WMo3N4 (P-6m2): the strain along [11-20] under uniaxial stress required for a given uniaxial stress

The strain along [11-20] under uniaxial stress at which the uniaxial stress of WMo3N4 (P-6m2) reaches 5.046 GPa, within 0.900 GPa, was determined by calculations with HSE06 in the unnamed code. Runs can only be carried out at the following settings: -1.6, -0.8, +0.8 and +1.6 %.

A value of -4.772 GPa was obtained from the first run, at -0.8 %. It is known that more stretching needs more tensile stress. With the current value too low, the search was therefore moved to +0.8 %, where 4.481 GPa was found. This agrees with the target of 5.046 GPa within the tolerance. In total, two runs were made.